At which pressure the density of VO2 (rutile) comes to 5.06 g/cm³, within 0.02 g/cm³, is settled here by calculations with PBE in the unnamed code. Only the settings -2, -1, 0, 0.9, 2.1, 4.5, 9, 15, 22.5 and 30 GPa were available for the runs.

Starting at 0 GPa, the calculation gives 4.62 g/cm³. It is known that pressure raises the density. With the present value too low, the next run therefore uses 4.5 GPa, which yields 4.71 g/cm³. A straight line through the last two runs reaches the target at about 22.00 GPa. The nearest available setting is 22.5 GPa, and it gives 5.01 g/cm³. Still short of the target after a step in the right direction, the search goes on to 30 GPa. The result is 5.12 g/cm³. The search ends without a match. Between 22.5 GPa and 30 GPa, which are neighbours among the available settings, the result passes the target of 5.06 g/cm³, yet both values stay outside the tolerance. Of the two, 22.5 GPa comes closest, at 5.01 g/cm³, and linear interpolation places the target near 25.91 GPa.